Target density of K2Zn3TeN2 (P6/mmm) via control of pressure

Objective: find the pressure at which the density of K2Zn3TeN2 (P6/mmm) reaches 3.898 g/cm³ within 0.008 g/cm³. Each run is an LDA calculation in Quantum ESPRESSO. Runs are available only at the following settings: 0, 0.5, 1 and 1.5 GPa.

The first run is made at 0 GPa and gives 3.766 g/cm³. As pressure raises the density, a value that is too low indicates on which side to continue. The next run uses 0.5 GPa and yields 3.821 g/cm³. A straight line through the last two runs reaches the target at about 1.20 GPa. The nearest available setting is 1 GPa, which gives 3.874 g/cm³. The last step went in the right direction but not far enough. The next run is at 1.5 GPa, further on, and gives 3.914 g/cm³. 1 GPa and 1.5 GPa are neighbouring settings, and the target of 3.898 g/cm³ lies between their results. Neither result is within the tolerance. The closer one is obtained with 1.5 GPa: 3.914 g/cm³. Linear interpolation between the two results reaches the target at about 1.30 GPa.